Locating the strain along [100] under uniaxial stress at which CaMnSnO4 (Imma) attains a target volume per atom

The question addressed is which strain along [100] under uniaxial stress brings the volume per atom of CaMnSnO4 (Imma) to 13.995 Å³, within 0.009 Å³. Answers are obtained from rigid-ion Morse calculations carried out in LAMMPS. Calculations are available only at the following settings: 0, +1, +2 and +3 %.

Starting at +3 %, one obtains 14.011 Å³. So far the value is too high. It is known that stretching a crystal usually gives it more volume. The search therefore moves to +1 %, and the result is 13.917 Å³.

The target lies between the results at +1 % and +3 %, so the next run is made at +2 %, between the two. It gives 13.966 Å³. The search ends without a setting that satisfies the tolerance. Between the neighbouring settings +2 % and +3 % the result passes the target of 13.995 Å³, but neither is close enough. The best available is +3 %, at 14.011 Å³. Linear interpolation places the target at about +2.6 %.